**Matching a required band gap within a set of crystals that contain lead**

This record covers a search among 14 crystals that contain lead for a band gap of 0.41 eV within 0.10 eV. The band gap of each candidate was calculated individually, using mBJ in VASP. The crystal structures had been relaxed with PBEsol beforehand.

For all candidates, the mean atomic mass was available beforehand, as listed below.

```
candidate                  mean atomic mass (u)
SrTi2PbO6 (Amm2)                          48.65
Pb5Te2Se2S (Imm2)                        148.12
CaTi2PbO6 (Pmm2)                          43.90
Sn2Pb4Bi2O13 (Imm2)                       80.58
PbSb2O6 (P-31m)                           60.75
Pb4Te3Se (Pm-3m)                         161.32
SrHf2PbO6 (P4/mmm)                        74.78
Pb2SeS (P4/nmm)                          131.36
SiGe2PbN4O2 (P1)                          46.86
ZnPb3Se4 (R-3m)                          125.36
PbZrO3 (cubic perovskite)                 69.28
CdPb3Te2Se2 (R3m)                        143.39
Ti2SnPb3O9 (P4/mmm)                       65.34
Si2PbC3 (I-4m2)                           49.90
```

The choice was guided by earlier results for crystals that contain lead, among which a higher mean atomic mass mostly went with a smaller band gap. The initial candidate, Pb2SeS, yielded a band gap of 0.89 eV. To bring the value down, a higher mean atomic mass was needed. Pb5Te2Se2S, at 148.12 u, was calculated and returned 0.74 eV. Since the value exceeded the target, Pb4Te3Se was chosen for its higher mean atomic mass of 161.32 u. The result was 0.42 eV. This crystal matched the requirement, and the search ended after three runs.